**A crystal with a given volume per atom among crystals of space group I-4m2**

The aim is to find, among 13 crystals of space group I-4m2, one with a volume per atom of 26.0 Å³ ± 0.5 Å³. Candidates are calculated one by one with WC in GPAW 26.7.0.

The mean atomic mass of each candidate is already known. It is listed below.

| candidate | mean atomic mass (u) |
|---|---|
| Ga3Sb2P | 81 |
| In2BAsP2 | 63 |
| Sc2GeTe2Se2 | 82 |
| AlGa2Sb3 | 89 |
| Al3Sb2As | 67 |
| Ga2BAsP2 | 48 |
| Al2BAsP2 | 34 |
| In3Sb2As | 110 |
| Al3Sb2P | 59 |
| AlIn2Sb2As | 96 |
| AlIn2Sb2P | 89 |
| SrLiGaP2 | 45 |
| Ga3As2N | 62 |

The choice is guided by earlier results for crystals of space group I-4m2. In these, the volume per atom is mostly larger where the mean atomic mass is higher.

First candidate: AlIn2Sb2P. Result: 29.3 Å³. Too high. Next is Ga3Sb2P, whose mean atomic mass is lower at 81 u. The result is 25.7 Å³. This meets the target of 26.0 Å³. The search ends here.